Target: a lattice parameter a of 3.6360 Å for HfCo2Si2 (I4/mmm), within 0.0020 Å. To get there, the pressure is changed and each run is calculated in Quantum ESPRESSO 7.5 with LDA. The available settings are 0, 2, 4 and 6 GPa, and no others can be run.

Beginning with 0 GPa, the value comes out at 3.6595 Å. Pressure usually shortens the lattice parameters. With the value too high, that points to 2 GPa as the next setting. Result: 3.6482 Å.

A straight line through the last two runs reaches the target at about 4.2 GPa. The nearest available setting is 4 GPa, which gives 3.6370 Å. Close enough to 3.6360 Å. Stopped after three runs.